Adjusting pressure to reach a target density in NiCu3 (Cmmm)

Target for this series: a density of 9.531 g/cm³ for NiCu3 (Cmmm), within 0.010 g/cm³, by adjusting the pressure. Calculations are done with r2SCAN in VASP. It should be recorded that runs were possible at 0, 1.5, 3, 4.5 and 6 GPa and at no other settings.

The series began at 0 GPa, with a result of 9.229 g/cm³. Given that pressure raises the density, a value that is too low indicates on which side the next setting should lie. Accordingly, 3 GPa was chosen and gave 9.380 g/cm³.

The last two results, joined by a straight line, indicate roughly 6.0 GPa. At 6 GPa, the closest setting, the result was 9.526 g/cm³. The result agrees with the target of 9.531 g/cm³ within the tolerance, so no further runs are needed. The search took three runs.